This section searches 8 films with (111) faces that contain copper for one with a work function of 4.58 eV, within 0.01 eV, calculating one candidate at a time with PBE in SIESTA 5.4.2. From earlier calculations, the mean nearest-neighbour distance of every candidate is already known, as listed below.

| candidate | crystal structure | film | mean nearest-neighbour distance (Å) |
|---|---|---|---|
| Cu(111) | – | 10 Å, Cu at the surface | 2.52 |
| AlFeCu6(111) | – | 8 Å, Fe at the surface | 2.57 |
| Cu3Ag2(111) | – | 10 Å, Ag at the surface | 2.52 |
| Co3Cu2(111) | – | 10 Å, Cu at the surface | 2.44 |
| AlInCu6(111) | – | 8 Å, In at the surface | 2.58 |
| NiCu3(111) | Cu3Au type | 6.1 Å | 2.52 |
| Ni2Cu3(111) | – | 10 Å, Ni at the surface | 2.51 |
| AlCu3(111) | – | 8 Å, Al at the surface | 2.59 |

Guiding the choice is a trend seen in earlier results for films with (111) faces that contain copper: a larger mean nearest-neighbour distance mostly goes with a smaller work function.

The first candidate is NiCu3(111), with a work function of 4.79 eV. This is too high, so a crystal with a larger mean nearest-neighbour distance comes next: AlFeCu6(111), whose mean nearest-neighbour distance is 2.57 Å. It gives 4.58 eV. The target of 4.58 eV is met within the tolerance by this crystal, and no further candidates are needed.